The task is to find the pressure that gives HfMoO5 (C2) a lattice parameter b of 4.8201 Å, to within 0.0060 Å. The runs use PBEsol in VASP. Calculations are available only at the following settings: 0, 2, 4 and 8 GPa.

A first calculation at 0 GPa yields 4.8750 Å. The value so far is too high. Since pressure usually shortens the lattice parameters, the next run moves to 4 GPa, which gives 4.8061 Å. Since the target falls between the runs at 0 GPa and 4 GPa, we try 2 GPa, between them, and obtain 4.8382 Å. No available setting reaches the tolerance. The results for 2 GPa and 4 GPa, which are neighbours, lie on either side of the target of 4.8201 Å. Choosing the closer one gives 4 GPa with 4.8061 Å. On a straight line between them the target lies at about 3.1 GPa.